To find which of 15 crystals that contain hafnium has a formation energy of −2.371 eV/atom within 0.100 eV/atom, calculations with r2SCAN in VASP were carried out candidate by candidate.

The candidates are listed below together with their volume per atom, as determined in earlier calculations.

```
candidate   structure  volume per atom (Å³)
HfWSi            Pnma                16.419
Hf3GeO8          Cmmm                10.261
Zr2HfVN4         C2/m                11.347
HfTiS4         P2_1/m                18.883
HfTiTe4          Cmmm                30.580
Hf5TiN6          C2/m                11.222
HfTaN          P4/nmm                14.437
Hf3SiO8          Immm                11.191
HfTiN2           Pmmn                10.622
Zr3Hf5C2N6         Pm                11.960
CaHfAl2O6      P4/mmm                 9.642
ZrHfTi2O8        Imm2                11.540
Li2HfTeO6          R3                10.508
CaZrHfPbO6        R3m                14.201
HfTiNb2Si8         P2                14.768
```

Among crystals that contain hafnium, a larger volume per atom has been found in earlier results to go mostly with a higher formation energy, and the choice of candidates was guided accordingly.

The first candidate is HfTiN2, whose formation energy was calculated as −1.975 eV/atom.

As the value exceeded the target, CaHfAl2O6, whose volume per atom is smaller at 9.642 Å³, was calculated next and gave −3.258 eV/atom.

This result is too low, so a candidate with a larger volume per atom was taken next: Li2HfTeO6, with a volume per atom of 10.508 Å³. It gave −2.421 eV/atom.

The search was accordingly concluded, this crystal being the one that was looked for.